The task is to set the share of Al replaced by B so that the mean nearest-neighbour distance of Al5GaAs6 (Cm) is 2.35 Å, give or take 0.02 Å. We use PET-OMat-S calculations in UPET 0.3.1. Only the following settings are possible for the runs: 0, 20, 60, 80 and 100 %.

We begin with a run at 80 %. It gives 2.16 Å. That is too low. To find out which way to go, we make a second run at 100 %. The result is 2.11 Å.

We draw a straight line through the last two results. It meets the target at about 4 %. So we run at 0 %, the closest available setting, and get 2.48 Å. Fitting a straight line to the last two runs, we expect the target at about 35 %. We run at 20 %, as close as we can get. The result is 2.35 Å. This is within the tolerance of the target, so the search ends.